## Setting the surface energy of AlN (rock salt) through the thickness of a film with (110) faces

The aim here is to find the thickness of a film with (110) faces that gives AlN (rock salt) a surface energy of 3.781 J/m² within 0.020 J/m². All calculations were done with PET-MAD-S 1.6 in UPET 0.3.1. Only 4.3, 10, 15.7 and 21.5 Å can be used as settings.

A first run at 21.5 Å results in 3.410 J/m².

The value from the first run, taken at an end of the range, was too low. The settings left to try all lie on the same side of it. Of these, 10 Å is next, with a result of 3.436 J/m².

The change was in the right direction but too small. Going further, to 4.3 Å, gives 3.785 J/m².

This falls within the tolerance, which ends the search after three runs.